**Reaching a target band gap in LiC (Immm) by adjusting the biaxial strain in the (001) plane**

This section asks what biaxial strain in the (001) plane brings the band gap of LiC (Immm) to 3.389 eV. A tolerance of 0.020 eV applies, and the calculations use PBE in GPAW. Calculations are available only at -2, -1, 0, +1 and +2 %.

The initial run is made at 0 % and gives 3.305 eV. The target lies above this value. A second run at +1 % is needed to see which way the value moves. It returns 3.385 eV. This lies within the tolerance of the target, and the search ends.